The task is to find, among 11 films that contain gold, a crystal whose maximum atomic spin moment is 3.73 μB within 0.10 μB. Calculations with PBE in Quantum ESPRESSO 7.5 treat one candidate after another. The table lists the density of states near the Fermi level of every candidate, taken from earlier calculations.

| candidate | crystal structure | film | DOS within 0.2 eV of the Fermi level (states/eV per atom) |
|---|---|---|---|
| Ni3Au(10-10) | – | 9 Å, Au at the surface | 1.6 |
| ZrMnInAu(110) | P4mm | 9.8 Å | 0.8 |
| Fe2CuAuP2(001) | – | 8 Å, P at the surface | 1.1 |
| Ni3Au3Pd2(111) | – | 8 Å, Au at the surface | 1.2 |
| Mn2NiAu(110) | P4/mmm | 4.2 Å | 0.6 |
| Zn2CoAu(110) | P4/mmm | 6.6 Å | 1.0 |
| Fe2CoAu(110) | Pmmm | 4.3 Å | 1.1 |
| TiAu3(100) | I4/mmm | 6.4 Å | 0.8 |
| Fe2Au3(001) | – | 10 Å, Fe at the surface | 1.2 |
| Ni2AuPt(110) | – | 8 Å, Au at the surface | 1.4 |
| Ni2Au(100) | C2/m | 6.5 Å | 1.6 |

Previous work on films that contain gold shows that their densities of states near the Fermi level and maximum atomic spin moments mostly move in opposite directions, which guides the selection.

The calculation for Ni3Au(10-10), the first candidate, gives 0.74 μB. To raise the result, we choose Zn2CoAu(110), whose density of states near the Fermi level of 1.0 states/eV per atom is lower. The calculation gives 1.14 μB. This is too low, so a crystal with a lower density of states near the Fermi level is next: Mn2NiAu(110), with 0.6 states/eV per atom. It gives 3.79 μB. Its value matches the target of 3.73 μB within the tolerance, so this is the crystal the search looked for.